A crystal with a target density among crystals of the WC type

The question is which of 13 crystals of the WC type has a density of 6.54 g/cm³, within 0.20 g/cm³. The density is calculated with PBEsol in Quantum ESPRESSO, one candidate at a time.

The mean atomic mass of each candidate is already known and is listed below.

| candidate | mean atomic mass (u) |
|---|---|
| GaN | 41.87 |
| CoRh | 80.92 |
| InAu | 155.89 |
| CrC | 32.00 |
| TiS | 39.96 |
| CdPt | 153.75 |
| InAg | 111.34 |
| InCu | 89.18 |
| CdPd | 109.41 |
| NbCu | 78.23 |
| FeCo | 57.39 |
| NbAs | 83.91 |
| VMn | 52.94 |

Among crystals of the WC type, a higher mean atomic mass has mostly gone with a higher density in earlier results. That guided the choice here.

The first candidate is InAu, with a density of 11.85 g/cm³.

Too high. I moved to a lower mean atomic mass with NbCu (78.23 u), which gives 8.81 g/cm³.

That is too high, so the next candidate has a lower mean atomic mass: GaN, at 41.87 u. It gives 6.98 g/cm³.

A straight line through the last two results puts the target at a mean atomic mass of about 33.13 u. Of those left, CrC comes nearest (32.00 u), and it gives 6.60 g/cm³.

This crystal is the one being sought, so the search ends after four runs.